Going through crystals that contain nitrogen for one with the wanted maximum zone-centre phonon frequency without LO shift

Which of these 9 crystals that contain nitrogen has a maximum zone-centre phonon frequency without LO shift of 917.5 cm⁻¹, give or take 100.0 cm⁻¹? We work through them one by one with r2SCAN+D4 runs in the unnamed plane-wave code. The candidates with their known mean atomic mass:

| candidate | mean atomic mass (u) |
|---|---|
| GaN (zinc blende) | 42 |
| B2PN (P-6m2) | 17 |
| HgH4C3NF2 (P-1) | 27 |
| Al3BN4 (P-43m) | 18 |
| GaAlN2 (P3m1) | 31 |
| LiH2N (I-4) | 6 |
| AlN (P6_3/mmc) | 20 |
| BN (wurtzite) | 12 |
| Si3N4 (P31c) | 20 |

Earlier work on crystals that contain nitrogen suggests a rule of thumb: where the mean atomic mass is higher, the maximum zone-centre phonon frequency without LO shift is mostly lower. We follow it here.

Starting with AlN: 711.0 cm⁻¹. Too low, so we chose Al3BN4, with a lower mean atomic mass of 18 u. It gives 790.8 cm⁻¹. Below target. Next is B2PN, with a lower mean atomic mass (17 u). Result: 1366.6 cm⁻¹. After three runs, the search ends without a suitable crystal. By the guiding rule and what we've computed, its mean atomic mass should lie between 17 u and 18 u. No untried candidate does. The best we got was 790.8 cm⁻¹, for Al3BN4.